Problem: at which shear strain between [110] and [001] does the Fermi velocity of Ir (fcc) reach 7.66 ×10⁵ m/s, within 0.01 ×10⁵ m/s? I answer this with PBEsol calculations in FLEUR. All structures were first relaxed with r2SCAN, and I used them as they were. I can only carry out calculations at 0, +1.5, +3 and +4.5 % and at no other setting.

At 0 % I obtain 7.82 ×10⁵ m/s. Starting from the extreme setting gave a value that is too high, so I move inward to +3 %. The result is 7.73 ×10⁵ m/s. From the last two points, a straight line gives roughly +5.3 %. The closest setting I can use is +4.5 %, and it gives 7.66 ×10⁵ m/s. With this I have met the target of 7.66 ×10⁵ m/s after three runs.